## The minimum optical phonon frequency of C (R-3m) as a function of biaxial strain in the (0001) plane

We want to find the biaxial strain in the (0001) plane at which the minimum optical phonon frequency of C (R-3m) comes to 771.7 cm⁻¹, to within 1.0 cm⁻¹, and use GFN1-xTB calculations in tblite 0.8.0 for this purpose. We cannot choose the setting freely, because runs are possible only at -0.75, 0, +0.75 and +1.5 %.

At 0 %, the starting point, the result is 764.1 cm⁻¹. We are below the target, and with only one run the way forward is not clear. At -0.75 % the value is 754.5 cm⁻¹. From a straight line through the two latest points, the target should lie near +0.59 %. The closest setting available, +0.75 %, yields 772.2 cm⁻¹. With this value inside the tolerance, the search is complete after three runs.